Which of 14 crystals that contain arsenic has a maximum atomic spin moment of 4.54 μB, within 0.20 μB? Candidates are calculated one by one with PBE+U in VASP 6.6.1.

Volume per atom of the candidates, from earlier calculations:

| candidate | structure | volume per atom (Å³) |
|---|---|---|
| CdCoAs2O7 | C2/c | 15.7 |
| CoPb2As2O8 | C2/m | 16.7 |
| CsMnAsO4 | Pnma | 21.1 |
| CaV2As2O10 | Fdd2 | 12.6 |
| GdNi6As4 | P-6m2 | 14.1 |
| MnFe2As2O10 | Fddd | 12.0 |
| K2CoAs2O7 | P-42_1m | 17.1 |
| Eu3AsBr3 | I4_132 | 35.8 |
| Mg2MnAs2O9 | I4cm | 14.6 |
| CoHgAs2O7 | C2/c | 15.7 |
| LiNiAsO4 | Pnma | 11.0 |
| EuSiAs | Pnma | 26.5 |
| Cr2CdAs2O10 | Fddd | 12.1 |
| K3Gd3AlAs4 | P6_3mc | 28.8 |

For crystals that contain arsenic, a larger volume per atom has mostly gone with a larger maximum atomic spin moment in earlier results. That trend steers the selection.

1. Run 1, EuSiAs: 6.72 μB.
2. Result too high. Next candidate K2CoAs2O7, volume per atom 17.1 Å³, smaller than before. Result 2.71 μB.
3. Line through the last two results: volume per atom ≈ 21.4 Å³. Nearest candidate left is CsMnAsO4 at 21.1 Å³. It gives 4.58 μB.

CsMnAsO4 meets the target with 4.58 μB, after three runs.